## Search among crystals that contain rubidium for a given density

Calculations with revPBE+D3(BJ) in CP2K, one candidate at a time, look for a density of 4.054 g/cm³ within 0.050 g/cm³ among 10 crystals that contain rubidium. Already known mean atomic mass per candidate:

| candidate | structure | mean atomic mass (u) |
|---|---|---|
| RbBr | rock salt | 82.7 |
| Rb2SnPbIBr5 | Pmmm | 102.3 |
| Rb2S | antifluorite | 67.7 |
| Rb3Bi | Fm-3m | 116.3 |
| Rb2SnPbBr6 | P4/mmm | 97.6 |
| RbKO | P4/nmm | 46.9 |
| Rb2GeSnIBr5 | Pmmm | 88.9 |
| Rb2SnPbCl6 | P4/mmm | 71.0 |
| RbI | rock salt | 106.2 |
| CsRbB2C14 | Imm2 | 22.7 |

For crystals that contain rubidium, earlier results link a higher mean atomic mass mostly to a higher density. The choice of candidates follows this.

The first candidate, Rb2SnPbBr6, gives 3.995 g/cm³.

Below the target, so a higher mean atomic mass is tried next. Rb2SnPbIBr5, at 102.3 u, gives 4.059 g/cm³.

This crystal is the one looked for, and the search ends here.